Selecting a crystal with a target density from crystals of space group Pmc2_1

We searched 10 crystals of space group Pmc2_1 for a crystal whose density equals 6.42 g/cm³ to within 0.20 g/cm³, calculating one candidate at a time with r2SCAN in VASP. Known values of the mean atomic mass for all candidates were as follows.

```
candidate  mean atomic mass (u)
GaAlAs2                   61.64
Bi2SeSI2                 130.47
ZnAlNO                    30.59
GaAlP2                    39.66
GaAlSb2                   85.06
HfWO5                     63.19
VNi2Si                    49.10
ZrTaSi2                   82.09
Al2PN                     24.74
In2AsP                    83.88
```

Candidates were selected using the trend found earlier for crystals of space group Pmc2_1: a higher mean atomic mass mostly came with a higher density.

The search began with GaAlSb2, which gave 4.84 g/cm³. Since the value fell short of the target, the next candidate had a higher mean atomic mass. This was Bi2SeSI2 (130.47 u), which gave 6.36 g/cm³. This matched the target of 6.42 g/cm³ within the tolerance, so this crystal was the one being looked for.